### Search over the biaxial strain in the (001) plane for a specified maximum atomic spin moment in MnFeCo3Ni3 (P4mm)

This workflow searches for the biaxial strain in the (001) plane that brings the maximum atomic spin moment of MnFeCo3Ni3 (P4mm) to 3.377 μB (tolerance 0.008 μB). Each run is an SCAN calculation in VASP. Structural relaxation was carried out separately, using PBEsol, before the properties were calculated. Only the settings 0, +1.2, +2.4 and +3.6 % are available for runs in this workflow.

A first calculation at 0 % returns 3.356 μB. With the first run at the limit of the range giving too low a value, the remaining settings all lie on one side of it. Of these, +1.2 % is taken next. The result is 3.396 μB. As the neighbouring settings 0 % and +1.2 % bracket 3.377 μB but both miss the tolerance, the search closes without a result. The nearest value is 3.396 μB, obtained at +1.2 %, and a straight line between the two results meets the target at approximately +0.6 %.